Calculations with PBE in VASP are run on 9 crystals that contain titanium in turn. The aim is a refractive index of 2.414. The tolerance is 0.020. The following table lists the band gap of each candidate. These values come from earlier calculations.

| candidate | structure | band gap (eV) |
|---|---|---|
| K2TiCl6 | Fm-3m | 2.108 |
| BaTiSnPbO6 | Imm2 | 2.479 |
| TiSn3O8 | I-42m | 1.706 |
| MgTiO3 | R-3 | 3.564 |
| Hf3TiO8 | Immm | 2.507 |
| TiTaAlO6 | P4_2nm | 1.969 |
| Ti3SiO8 | Immm | 1.543 |
| LaTiSbO6 | P312 | 2.811 |
| Ti2SiO6 | C2 | 3.558 |

For crystals that contain titanium, earlier results show a trend. Where the band gap is larger, the refractive index is mostly lower. The choice of candidates follows this trend. The first calculation is for LaTiSbO6. The refractive index is 2.149. Since the value is too low, the next crystal needs a smaller band gap. K2TiCl6 has a band gap of 2.108 eV. Its calculated value is 1.790. The result for K2TiCl6 moved away from the target, against the rule of thumb. So the band gap is not all that counts. The search continues. Since the value is too low, the next crystal needs a smaller band gap. Ti3SiO8 has a band gap of 1.543 eV. Its calculated value is 2.641. A straight line through the last two results puts the target at a band gap of about 1.694 eV. Among the remaining candidates, TiSn3O8 comes nearest, at 1.706 eV. It gives 2.408. The sought crystal has been found. No further candidates are checked.